For PbTiO3 (I4/m), the task is to tune the biaxial strain in the (001) plane until the density is 6.25 g/cm³ to within 0.02 g/cm³. The calculations were done with SevenNet-l3i5 in SevenNet 0.13.0. Runs are limited to 0, +1.2, +2.4 and +3.6 %, and no other settings are available.

Starting at 0 %, the result is 6.55 g/cm³.
The value so far is too high. Since stretching a crystal usually lowers its density, the next setting to try is +2.4 %, which gave 6.32 g/cm³.
Drawing a straight line through the last two results puts the target at roughly +3.1 %. The closest available setting, +3.6 %, gives 6.21 g/cm³.
No setting hits the target here. +2.4 % and +3.6 % are neighbours, and 6.25 g/cm³ lies between their results, but neither lands within the tolerance. The closest is +3.6 %, with 6.21 g/cm³. A straight line between the two results reaches 6.25 g/cm³ at about +3.2 %.